### Tuning the mean nearest-neighbour distance of Bi6Te3Se4S2 (P-1) through the share of Bi replaced by Sb

The aim of this part of the work was to locate the share of Bi replaced by Sb for which the mean nearest-neighbour distance of Bi6Te3Se4S2 (P-1) equals 2.8334 Å within a tolerance of 0.0010 Å. The calculations were carried out with rev-vdW-DF2 in VASP 6.6.1. Since runs are possible only at 0, 33.3, 50, 83.3 and 100 %, the answer is restricted to these values.

Starting at 33.3 %, we obtain 2.8357 Å. Being too high, this result called for a second run to establish the direction of change. At 0 %, we obtain 2.8945 Å. The previous step took the value further from the target, and the next calculation was therefore made at 50 %, on the other side. It yields 2.8296 Å. The target of 2.8334 Å falls between the results obtained at 33.3 % and 50 %, which are neighbours among the available settings. Neither result is within the tolerance, however, and the search therefore found no setting. The closest is 33.3 %, which gave 2.8357 Å, while linear interpolation puts the crossing at about 40 %.